Dependence of the lattice parameter c of MoTe2 (P6_3/mmc) on share of Te replaced by Se

The question is at which share of Te replaced by Se the lattice parameter c of MoTe2 (P6_3/mmc) reaches 13.942 Å, within 0.010 Å. Calculations with rVV10 in the unnamed code answer it. Calculations are available only at 0, 2.78, 6.25 and 25 %, so the answer must be chosen from these settings.

In the first run, at 0 %, the value obtained is 14.229 Å. The opening run, at the outermost setting, returned a value that is too high. The remaining candidates all lie on one side of it, so 2.78 % follows, with a result of 14.211 Å. Moving on in the same direction to 6.25 % gives 14.191 Å, since the previous step had not gone far enough. As the previous step helped but did not suffice, the setting is moved on to 25 %. The result is 13.945 Å. The target of 13.942 Å is thereby reached within the tolerance, after four runs in total.